**The mean nearest-neighbour distance of Ba2YCu3O8 (P4/mmm) and the biaxial strain in the (100) plane needed to reach a given value**

Using PBEsol in VASP 6.6.1, we search for the biaxial strain in the (100) plane at which the mean nearest-neighbour distance of Ba2YCu3O8 (P4/mmm) equals 2.0865 Å to within 0.0005 Å. The only settings at which we can run the calculation are -0.75, 0, +0.75 and +1.5 %.

Our first run is made at 0 % and returns 2.0954 Å.

We know that stretching a crystal usually moves its atoms apart. With the current value too high, this points us toward -0.75 %, and the run there gives 2.0867 Å.

This meets the target of 2.0865 Å within the tolerance, which brings the search to an end.